## Finding the biaxial strain in its plane that gives Pb2SeS (single layer) a chosen mean nearest-neighbour distance

We look for the biaxial strain in its plane that gives Pb2SeS (single layer) a mean nearest-neighbour distance of 2.6954 Å, to within 0.0007 Å. Each run is an LDA calculation in GPAW. Each run must use one of the listed settings. These are 0, +0.5, +1 and +2 %.

First try: 0 %. This gives 2.7024 Å. Because the first run sat at the end of the range and came out too high, only one side can be searched. +1 % is tried next. It yields 2.6951 Å. Close enough. The target of 2.6954 Å is reached, and the search ends after two runs. For exactly 2.6954 Å, interpolation between runs gives about +0.959 %.